# On the choice of biaxial strain in the (001) plane that gives TiBrN (Pmmn) a desired strain normal to the plane

We ask what biaxial strain in the (001) plane brings the strain normal to the plane of TiBrN (Pmmn) to 1.139 %, allowing a deviation of 0.100 %. The answer is sought through calculations with PBE+D3(BJ) in VASP 6.6.1. It should be kept in mind that the available settings are restricted to -1.5, -0.75, +0.75 and +1.5 %, and no calculation can be performed between or beyond them.

The search opens with a run at +1.5 %, which gives -1.179 %. It is known that a crystal that is stretched in a plane usually gets thinner across it. With the current value too low, this fixes the side on which the search must continue, and the run with -0.75 % returned 0.597 %.

The last two runs, joined by a straight line, suggest that the target is reached at about -1.44 %. We therefore take -1.5 %, the nearest setting, and obtain 1.193 %. This lies within the tolerance, and the search ends here.